Mean nearest-neighbour distance of VB2 (P6/mmm) as a function of thickness of a film with (10-11) faces

At which thickness of a film with (10-11) faces does the mean nearest-neighbour distance of VB2 (P6/mmm) come to 1.878 Å, within 0.002 Å? The question is addressed by calculations with PBEsol, carried out in the unnamed code. Because the runs were restricted to 3.9, 7.8, 11.7 and 15.6 Å, intermediate settings are not considered here.

The search begins at 3.9 Å, where the result is 1.846 Å.

Because the opening run at the extreme end of the range already produced a value below the target, the search could move in one direction only. At 7.8 Å the result was 1.867 Å.

The last step moved in the right direction but not far enough. A run further on, at 15.6 Å, gives 1.885 Å.

The runs at 7.8 Å and 15.6 Å fall on either side of the target. A run at 11.7 Å, between them, gives 1.879 Å.

After four runs, the setting 11.7 Å yields 1.879 Å, which meets the target of 1.878 Å.

In order of execution, the runs are summarized in the table below.

| thickness (Å) | mean nearest-neighbour distance (Å) |
|---|---|
| 3.9 | 1.846 |
| 7.8 | 1.867 |
| 15.6 | 1.885 |
| 11.7 | 1.879 |